Search for a target minimum direct gap among crystals that contain indium

The search seeks, among 12 crystals that contain indium, one with a minimum direct gap of 0.74 eV to within 0.05 eV, calculating each candidate in turn with r2SCAN+D3(BJ) in VASP. All structures are those obtained by prior relaxation with PBE+D3(BJ).

Each candidate's mean atomic mass, known in advance, is given below.

```
candidate           mean atomic mass (u)
In2NCl (R3m)                        69.8
InTe (C2/m)                        121.2
AlGaIn2Te2Se2 (Pm)                  92.4
In2B4P3N3 (Amm2)                    34.0
In4TeSe2S (P3m1)                    97.1
InTe (R3m)                         121.2
GaIn3Se4 (P3m1)                     91.3
InS (P-6m2)                         73.4
Ga3InSe3S (P3m1)                    74.1
InS (C2/m)                          73.4
In2PCl (R3m)                        74.0
Al2InB3N6 (Amm2)                    23.8
```

For crystals that contain indium, earlier results indicate that the minimum direct gap mostly falls as the mean atomic mass rises: a higher mean atomic mass usually means a smaller minimum direct gap. This informs the selection.

1. For InS (C2/m), the first candidate, the minimum direct gap comes out as 1.84 eV.
2. Too high, so the search turns to a higher mean atomic mass, choosing InTe (C2/m) (121.2 u), which gives 0.47 eV.
3. Too low, so the search turns to a lower mean atomic mass, choosing AlGaIn2Te2Se2 (92.4 u), which gives 0.64 eV.
4. The last two results, joined by a straight line, point to a mean atomic mass near 75.5 u. Among those left, Ga3InSe3S at 74.1 u is closest, and it gives 1.23 eV.
5. A straight line through the last two results puts the target at a mean atomic mass of about 89.3 u. Of those left, GaIn3Se4 comes nearest (91.3 u) and gives 0.73 eV.

This crystal is therefore the one sought, and the search ends.